## Tuning the pressure of P (bcc) through the volume per atom

The aim is to find the volume per atom that brings the pressure of P (bcc) to 4 GPa within 2 GPa. We calculate this with PBEsol in the unnamed code. We compute this quantity only at 6.156, 12.048, 13.143, 13.691, 14.786 and 16.749 Å³.

Starting at 13.691 Å³, we obtain a value of 0 GPa. So far the value is too low. The known trend that a smaller volume means a higher pressure points toward 6.156 Å³, and the run there produces 442 GPa. The runs at 6.156 Å³ and 13.691 Å³ enclose the target. A run at 13.143 Å³, in between, gives 5 GPa. The value at 13.143 Å³, 5 GPa, satisfies the target, so we stop after three runs.